# Finding the thickness of a film with (110) faces that gives AlAs (zinc blende) the wanted ionisation energy

We look for the thickness of a film with (110) faces that brings the ionisation energy of AlAs (zinc blende) to 5.384 eV, to within 0.020 eV, calculating with PBEsol+D3(BJ) in Quantum ESPRESSO. The crystal structures had been relaxed with r2SCAN before these calculations. Only the settings 4, 8, 12.1 and 16.1 Å were available for the calculations.

The search begins at 16.1 Å, with a result of 5.328 eV. Our first run used the outermost setting there is, and the value it gave is too low. That leaves just one side to explore, so we move on to 8 Å, which yields 5.385 eV. That is close enough to the target of 5.384 eV, and the search stops after two runs.